Screening crystals that contain manganese for a chosen maximum atomic spin moment

Aim: find which of 16 crystals that contain manganese reaches a maximum atomic spin moment of 1.92 μB, give or take 0.08 μB. Method PBE, program GPAW, one crystal at a time. I collect the volume per atom of each candidate from earlier calculations in the table below.

```json
[
  {"candidate": "MnCdNiAg", "structure": "P4mm", "volume per atom (Å³)": 15.92},
  {"candidate": "Mn2TeSe", "structure": "P-6m2", "volume per atom (Å³)": 21.11},
  {"candidate": "MnCdPI", "structure": "P3m1", "volume per atom (Å³)": 23.70},
  {"candidate": "MnPd", "structure": "R-3m", "volume per atom (Å³)": 15.22},
  {"candidate": "MnCoTe", "structure": "half-Heusler", "volume per atom (Å³)": 16.72},
  {"candidate": "MnFe2Pt9", "structure": "P4/mmm", "volume per atom (Å³)": 15.03},
  {"candidate": "Ba3Mn4PbO12", "structure": "P-3m1", "volume per atom (Å³)": 13.03},
  {"candidate": "MnSe", "structure": "R-3m", "volume per atom (Å³)": 19.61},
  {"candidate": "Mn3Cr3Bi2", "structure": "P-6m2", "volume per atom (Å³)": 15.67},
  {"candidate": "MnAgAs", "structure": "P4/nmm", "volume per atom (Å³)": 17.39},
  {"candidate": "MnFe2Co3", "structure": "Cmmm", "volume per atom (Å³)": 11.70},
  {"candidate": "MnB", "structure": "Pnma", "volume per atom (Å³)": 8.38},
  {"candidate": "Mn2FeCo", "structure": "P4mm", "volume per atom (Å³)": 11.52},
  {"candidate": "MnNi", "structure": "R-3m", "volume per atom (Å³)": 10.79},
  {"candidate": "Mn5Co3Pt2", "structure": "P4/mmm", "volume per atom (Å³)": 12.97},
  {"candidate": "Mn2Pt", "structure": "Immm", "volume per atom (Å³)": 14.89}
]
```

In earlier results for crystals that contain manganese, volumes per atom and maximum atomic spin moments mostly rise together, a larger volume per atom with a larger maximum atomic spin moment. That guides which candidate I try.

First candidate: Mn2Pt. Its maximum atomic spin moment comes out as 3.48 μB.

Too high. I switch to a smaller volume per atom, choosing MnB at 8.38 Å³: 1.89 μB.

This is the crystal sought. Search finished after two runs.